To determine at which biaxial strain in the (001) plane the in-plane stress of ScAl (CsCl type) comes to -1.3 GPa (within 0.2 GPa), we performed a series of r2SCAN calculations with VASP. Runs can be carried out only at -2.4, -1.2, +1.2 and +2.4 %, with no intermediate settings.

The first run, at +2.4 %, gives 1.8 GPa. With the current value too high, the choice of the next setting follows from the fact that more stretching needs more tensile stress. Accordingly, -1.2 % is calculated next and yields -0.8 GPa. A straight line through the last two runs reaches the target at about -1.9 %. The nearest available setting is -2.4 %, which gives -1.3 GPa. The result lies close enough to -1.3 GPa to fall within the tolerance, and no further runs are needed.